Hunting for a particular elastic constant C12 among crystals that contain vanadium

Which of 12 crystals that contain vanadium has an elastic constant C12 of 142.11 GPa, to within 10.00 GPa? To find out, the elastic constant C12 is calculated for one candidate at a time with SevenNet-0 in SevenNet 0.13.0.

The formation energy of every candidate is known from earlier calculations and is listed here.

| candidate | structure | formation energy (eV/atom) |
|---|---|---|
| K2TaVS6 | P4/mmm | −0.8050 |
| V2Ni2N | P4/mmm | −0.4187 |
| Ta3V2N5 | P-6m2 | −0.9612 |
| TaNbV4 | F-43m | −0.0897 |
| VMnZnAl9 | P-6m2 | −0.1394 |
| HfV3CN3 | P4mm | −1.0421 |
| ZrNbV2N4 | P4/mmm | −1.0829 |
| ZrV2N3 | I4/mmm | −1.1645 |
| ZrVCN | P3m1 | −0.6592 |
| SrVBi2 | I4/mmm | −0.2424 |
| VMnAlCo | F-43m | −0.3924 |
| V4AlTe8 | F-43m | −0.3732 |

Among crystals that contain vanadium, a higher formation energy has usually gone together with a lower elastic constant C12. That pattern steers the search.

The search opens with ZrNbV2N4, and the result is 347.29 GPa. To bring the value down, the next choice has a higher formation energy: V4AlTe8, at −0.3732 eV/atom, giving 11.41 GPa. Joining the last two results with a straight line gives a formation energy of about −0.6494 eV/atom for the target, and among the remaining crystals ZrVCN (−0.6592 eV/atom) lies nearest. Its result is 188.04 GPa. The last result is too high. Going to a higher formation energy means V2Ni2N, with −0.4187 eV/atom, and its result is 174.38 GPa. That is too high, so the next candidate should have a higher formation energy: VMnAlCo, with −0.3924 eV/atom. It gives 142.85 GPa. With that result, the search has found its crystal, after five runs.